# Selection among crystals of space group P-1 by maximum zone-centre phonon frequency without LO shift

Candidates are calculated one after another until one has a maximum zone-centre phonon frequency without LO shift of 890.50 cm⁻¹, within 20.00 cm⁻¹. The pool holds 11 crystals of space group P-1. The method is PBEsol in the unnamed plane-wave code.

Earlier calculations provide the mean nearest-neighbour distance for all candidates. The table gives them.

| candidate | mean nearest-neighbour distance (Å) |
|---|---|
| TaVO5 | 1.79 |
| TaVSe5 | 2.43 |
| KTlAs2F12 | 1.90 |
| RbKAs2F12 | 1.90 |
| Ba2LaRuO6 | 2.14 |
| NbAlO4 | 1.80 |
| NbAsO4 | 1.82 |
| TaVS5 | 2.25 |
| NbBiO4 | 1.98 |
| LiGaMo2O8 | 1.80 |
| LuV4AgO12 | 1.76 |

Among crystals of space group P-1, a larger mean nearest-neighbour distance mostly goes with a lower maximum zone-centre phonon frequency without LO shift. This rule comes from earlier results. It is used to pick the next candidate.

First, TaVSe5 is calculated. It gives 292.51 cm⁻¹.

The value is too low. The search moves to a smaller mean nearest-neighbour distance. For NbAsO4, with 1.82 Å, the result is 904.45 cm⁻¹.

This result meets the target of 890.50 cm⁻¹. The search ends with this crystal.